The question was which biaxial strain in the (001) plane gave BaTiO3 (cubic perovskite) a mean nearest-neighbour distance of 2.12 Å, within 0.01 Å. It was answered with calculations using PBE in CP2K. The set of settings at which runs could be made was restricted to -4.5, -3, -1.5 and 0 %.

A first calculation was made at -1.5 %. The result was 2.17 Å. Because stretching a crystal usually moves its atoms apart, a result that was too high indicated which side to search next. The workflow ran -3 % and obtained 2.14 Å. A linear estimate from the last two runs put the target at about -4.0 %, so the next run was made at the nearest available setting, -4.5 %. It gave 2.12 Å. This met the tolerance, and no further runs were needed. In total, three runs were made.